### Finding the pressure that gives CoSi (P2_13) a target density

The task is to find the pressure at which CoSi (P2_13) has a density of 6.83 g/cm³, to within 0.01 g/cm³. The calculations use PBE in Quantum ESPRESSO. We can only run the calculation at the following settings: 0, 2, 4, 6 and 8 GPa.

We begin with 0 GPa, which gives 6.65 g/cm³. The value so far is too low. Since pressure raises the density, the next run uses 2 GPa, which gives 6.72 g/cm³. A straight line through the last two runs reaches the target at about 5.1 GPa. The nearest setting available is 6 GPa, and it gives 6.83 g/cm³. This is close enough to 6.83 g/cm³, so the search is complete after three runs.